Which biaxial strain in the (001) plane brings ZrNbN2 (P4/mmm) to the wanted density

Here is how I looked for the biaxial strain in the (001) plane that brings the density of ZrNbN2 (P4/mmm) to 8.16 g/cm³, within 0.03 g/cm³. All runs used PBEsol in GPAW. Keep in mind that the calculations can only be done at -4.5, -3, -1.5 and 0 %.

At 0 %, the first result was 7.96 g/cm³. With the current value too low, and given that stretching a crystal usually lowers its density, the sensible next step was -3 %. It produced 8.36 g/cm³. A straight line through the last two runs reaches the target at about -1.5 %. The nearest setting available is -1.5 %, which gave 8.16 g/cm³. Since that falls inside the tolerance, no further runs were needed. In total it took three runs.